Which of 11 crystals that contain scandium has a minimum direct gap of 1.316 eV, within 0.100 eV? The minimum direct gap is calculated with r2SCAN+SOC in the unnamed code, one candidate at a time.

Known values of mean nearest-neighbour distance from earlier calculations:

```
candidate        mean nearest-neighbour distance (Å)
ScCuSe2 (I-42d)                                2.474
Sc3In2N5 (Immm)                                2.253
YSc2N3 (P2_1/m)                                2.260
ScAl2BN4 (P3m1)                                1.789
ScBN2 (R3m)                                    1.701
ScN (rock salt)                                2.249
ScCuTe2 (I-42d)                                2.658
ScGa2BN4 (P3m1)                                1.817
ScNbO4 (P2/c)                                  1.942
K2ScBO4 (F-43m)                                1.976
ScAl3N4 (P-43m)                                1.933
```

Among crystals that contain scandium, a larger mean nearest-neighbour distance mostly goes with lower values of minimum direct gap, according to earlier results. The search uses this.

1. The search starts with K2ScBO4: 3.624 eV.
2. The value is too high, so ScCuSe2 is tried next for its larger mean nearest-neighbour distance of 2.474 Å. It gives 1.447 eV.
3. This is more than the target, which points toward a larger mean nearest-neighbour distance. ScCuTe2, with 2.658 Å, gives 1.269 eV.

This is the crystal that was looked for, and the search ends.